The biaxial strain in its plane at which the electron affinity of PbSe (single layer) reaches 3.10 eV, within 0.01 eV, was determined by calculations with r2SCAN in VASP. The answer has to be looked for among -1.2, 0, +1.2 and +2.4 %, since runs are possible at these settings only.

A first run was made at 0 % and gave 2.94 eV. Too low a value was obtained, and one run does not show which way to go. A second run at -1.2 % gave 2.84 eV. A linear estimate from the last two runs puts the target at about +1.9 %, so the nearest setting available, +2.4 %, was used next. It gave 3.10 eV. This lies within the tolerance, and the search was stopped after three runs.